Among 14 crystals that contain cadmium, I want one whose band gap is 2.20 eV, within 0.06 eV. I run PBE+D3(BJ) in CP2K, one candidate after another. All structures had been relaxed with r2SCAN first. Known mean atomic mass for all candidates:

```
candidate	structure	mean atomic mass (u)
Zn2CdHg2S5	Imm2	80.47
MgCd2Te3	Imm2	105.32
MgCd2TeS2	Cc	73.47
MgCd2HgTe4	Cm	120.01
Li4Cd2GeSnS8	Pm	43.77
Cd3Hg2Se2S3	R3m	99.25
MgCd2HgS4	Cm	72.24
Cd2Hg2Te3Se	R3m	135.97
Mg2Cd4Te5S	Cm	97.36
CdP2	Pna2_1	58.12
Cd3SeS2	P3m1	80.05
Mg2ZnCd2HgTe6	C2	108.75
Mg10TlCd	C2	46.65
BaCdPF	P4/nmm	74.93
```

Among crystals that contain cadmium, a higher mean atomic mass has mostly gone with a smaller band gap in earlier results. This guides my choice.

First candidate: Cd3Hg2Se2S3. Result: 0.00 eV. Too low a result was obtained, and the next candidate, Li4Cd2GeSnS8, was picked for its lower mean atomic mass of 43.77 u. Its result is 2.18 eV. This crystal fits, which ends the search.